### Biaxial strain in the (100) plane needed for a chosen mean nearest-neighbour distance in Sr2SnO4 (I4/mmm)

The mean nearest-neighbour distance of Sr2SnO4 (I4/mmm) should come to 2.152 Å, give or take 0.003 Å. We vary the biaxial strain in the (100) plane and compute the mean nearest-neighbour distance with SevenNet-0 in SevenNet. The search is limited to -2.4, -1.2, 0, +1.2 and +2.4 %. Runs at other settings are not possible.

At -2.4 %, the first run gives 2.131 Å. Because stretching a crystal usually moves its atoms apart, a result that is too low calls for a move toward -1.2 %. That run gives 2.150 Å. The result meets the tolerance. We stop here.